Screening crystals of three elements for a set minimum direct gap

Candidate by candidate, RPBE calculations in SIESTA test 10 crystals of three elements for a minimum direct gap within 0.10 eV of 0.57 eV.

Below, each candidate appears with its known mean atomic mass.

```
candidate  structure  mean atomic mass (u)
Mg2PbSe3       P-3m1                 82.12
Mg2SeS         P-4m2                 39.91
KAlO2          Fd-3m                 24.52
ZrTiO4        Pmc2_1                 33.85
Sc3Al2N5        C2/m                 25.89
Cd2TeS           R3m                 96.12
CdSeO4          Cmcm                 42.56
AlInP2           R3m                 50.94
NaTaO3           R-3                 50.39
NaCuO         I4/mmm                 34.18
```

Among crystals of three elements, a higher mean atomic mass mostly goes with a smaller minimum direct gap, according to earlier results. The search uses this to pick its next candidate.

For KAlO2, the first candidate, the calculation returns 3.09 eV. That is too high, so we pick a crystal with a higher mean atomic mass: Mg2PbSe3, with 82.12 u. It gives 1.39 eV. To bring the value down, we try Cd2TeS, with a mean atomic mass of 96.12 u, which is higher. It returns 0.16 eV. For a crystal that meets the target of 0.57 eV, the results and the search rule call for a mean atomic mass from 82.12 u to 96.12 u. That is where the search stops, because no untried candidate falls in the range. The closest value so far, 0.16 eV, belongs to Cd2TeS.